### Searching among crystals of four elements for a given transverse speed of sound

The question addressed here is which of 11 crystals of four elements has a transverse speed of sound of 2.322 km/s, within 0.090 km/s. The transverse speed of sound is calculated with SevenNet-l3i5+D3(BJ) in SevenNet for one candidate at a time. For each of the candidates, the mean nearest-neighbour distance is known from previous calculations, as summarised in the table that follows.

| candidate | mean nearest-neighbour distance (Å) |
|---|---|
| Ca2TiSiO6 (P4/mmm) | 1.97 |
| BaSrZr2O6 (Pmm2) | 2.23 |
| AuAsP2S7 (C2) | 2.08 |
| AlGa2InO6 (P-3m1) | 1.97 |
| LuScAl2O6 (P-3m1) | 1.92 |
| AlGaIn6N8 (Pm) | 2.06 |
| K2AgAuO4 (P-1) | 2.17 |
| CaLiGaAs2 (P3m1) | 2.56 |
| Mg2SiCO6 (R32) | 1.56 |
| Ti2SiGeO8 (I-4m2) | 1.74 |
| Y2HfTiO7 (Cm) | 1.95 |

Among crystals of four elements, a larger mean nearest-neighbour distance has mostly gone together with a lower transverse speed of sound in earlier results, which provides a guide for the search.

Starting with BaSrZr2O6, the calculation gives a transverse speed of sound of 3.720 km/s.

With the value too high, the next choice is CaLiGaAs2, which has a larger mean nearest-neighbour distance of 2.56 Å and gives 2.301 km/s.

The search therefore ends with this crystal, which matches the target of 2.322 km/s after two runs.